Screening crystals that contain boron by band gap

Among 9 crystals that contain boron, one with a band gap of 4.657 eV (tolerance 0.200 eV) is sought. Each candidate is calculated separately, PBE in PySCF. All geometries come from a prior relaxation with PBEsol. Already available for all candidates is the mean atomic mass:

\begin{tabular}{lrr}
\hline
candidate & structure & mean atomic mass (u) \\
\hline
InB3AsN3 & P3m1 & 33.0 \\
BN & zinc blende & 12.4 \\
B4Sb3P & P-43m & 54.9 \\
GdCo3B2 & P6/mmm & 59.3 \\
Al2In3BN6 & P31m & 41.1 \\
Ga2InBN4 & P3m1 & 40.1 \\
BP & wurtzite & 20.9 \\
WB4 & Immm & 45.4 \\
AlBN2 & P3m1 & 16.5 \\
\hline
\end{tabular}

The choice of candidates follows a trend seen earlier for crystals that contain boron. Those with a higher mean atomic mass mostly have a smaller band gap. Run 1, BP: 1.117 eV. Below target. Next is BN, with a lower mean atomic mass of 12.4 u: 4.540 eV. The result is close enough to 4.657 eV, and the search ends with this crystal.